## Screening crystals of four elements for a wanted Debye temperature

The task is to pick, from 16 crystals of four elements, a crystal whose Debye temperature is 187.46 K, within 20.00 K. The Debye temperature is computed with PET-OMat-S in UPET 0.3.1, one candidate after another.

Each candidate's mean atomic mass is known beforehand and shown below.

| candidate | mean atomic mass (u) |
|---|---|
| AlGaBiP (P1) | 84 |
| ZrHf4CN4 (R3m) | 87 |
| Hf2TiNbO8 (Cmm2) | 52 |
| LiIn2AgS4 (I-4) | 59 |
| Cu2HgGeTe4 (I-42m) | 114 |
| TiMn6Al3As3 (P-6m2) | 53 |
| Zr2InCdNi (Cmmm) | 94 |
| Ti2NbAl12Mo (P4/mmm) | 38 |
| CoNi2AuSn4 (P2/m) | 106 |
| AlIn3Sb3As (R3m) | 101 |
| NaCrMoS4 (P2/m) | 43 |
| AlB2AsP2 (I-4m2) | 31 |
| Al3GaP2N2 (Pm) | 30 |
| Zr2HfCN2 (P-3m1) | 67 |
| Si7GeSnC3 (Cm) | 35 |
| Ni2CuAu3Sn2 (Amm2) | 126 |

Among crystals of four elements, the earlier results show a trend: a higher mean atomic mass mostly comes with a lower Debye temperature. This tells us where to look.

1. The first candidate, Ti2NbAl12Mo, gives 596.13 K.
2. Since the result is too high, I moved to a crystal with a higher mean atomic mass, namely Cu2HgGeTe4 (114 u), which gives 183.11 K.

With this result the crystal counts as a match for 187.46 K, and no further candidates need to be checked.